Finding the pressure that gives CaMg2Sb2 (P-3m1) a chosen band gap

At which pressure does the band gap of CaMg2Sb2 (P-3m1) reach 0.578 eV, within 0.020 eV? Calculations with PBEsol in SIESTA 5.4.2 answer this. Calculations are available only at 0, 2, 4, 6 and 8 GPa.

A first run at 8 GPa yields 0.453 eV. Too low at the end of the range: the first run leaves only one side to search. Running 6 GPa next gives 0.534 eV. A linear estimate from the last two runs puts the target near 4.9 GPa. The closest available setting is 4 GPa, which gives 0.624 eV. The search ends without a match. Settings 4 GPa and 6 GPa are neighbours whose results enclose 0.578 eV, yet both miss the tolerance. The best available is 6 GPa (0.534 eV), and interpolating between the two gives about 5.0 GPa.